Among 16 films with (110) faces, one with an electron affinity of 2.8 eV within 0.1 eV is sought. Candidates are calculated one after the other with PBEsol using GPAW 26.7.0. Previous calculations have established the band gap of each candidate. The table below presents these values.

```
candidate        crystal structure                     film  band gap (eV)
SiGe(110)              zinc blende          3.9 Å, H-capped            2.1
NaC(110)                  I4_1/acd                   11.9 Å            3.1
KCl(110)                 CsCl type                   13.2 Å            4.4
Cs2NaFeF6(110)               Fm-3m                    9.2 Å            0.9
RbI(110)                 CsCl type                   12.3 Å            3.2
GaInTl2Se4(110)               P2/m                   17.0 Å            0.2
TlCuSe2(110)                 I-42d                    8.3 Å            0.2
MgSiP2(110)                  I-42d                   12.2 Å            1.1
TlBr(110)                rock salt                    9.3 Å            2.6
CsCl(110)                CsCl type                    8.6 Å            4.4
PbSnS2(110)                 P4/mmm                    8.8 Å            0.2
ZnS(110)               zinc blende                    5.7 Å            2.3
Nb2O5(110)                    C2/m                   11.0 Å            2.4
GaCuS2(110)                  I-42d                    9.4 Å            1.3
In5Bi2Sb3(110)                   –  12 Å, Bi at the surface            0.5
Ge(110)                       Ia-3          4.9 Å, H-capped            1.4
```

The choice of candidates draws on earlier results for films with (110) faces, which indicate that a larger band gap mostly goes together with a smaller electron affinity.

The calculation for PbSnS2(110), taken first, gives 3.6 eV. To lower the result, a candidate with a larger band gap is selected, namely MgSiP2(110) (1.1 eV). It yields 4.3 eV. Against the expected tendency, MgSiP2(110) takes the value further from the target. Evidently, the band gap does not determine the outcome on its own. To lower the result, a candidate with a larger band gap is selected, namely TlBr(110) (2.6 eV). It yields 2.8 eV. The deviation from the target lies within the tolerance. This crystal is accordingly the one sought, found after three runs.